**Finding the share of Mg replaced by Al that gives Mg (hcp) a chosen volume per atom**

This section searches for the share of Mg replaced by Al that brings the volume per atom of Mg (hcp) to 18.351 Å³, to within 0.300 Å³, using MEAM calculations in LAMMPS. Only the settings 0, 25, 50, 75 and 100 % are available for runs.

The first run, at 100 %, gives 16.657 Å³.

The first run used a setting at one end of the available range, and its result was too low. Only settings on one side of it remain, so the next run uses 50 %, which gives 19.884 Å³.

A straight line through the last two runs reaches the target at about 74 %. The nearest available setting is 75 %, which gives 18.233 Å³.

This is close enough to the target to fall within the tolerance, and the search finishes with three runs.

The table below lists every run described above, in the order in which it was made.

| share replaced (%) | volume per atom (Å³) |
|---|---|
| 100 | 16.657 |
| 50 | 19.884 |
| 75 | 18.233 |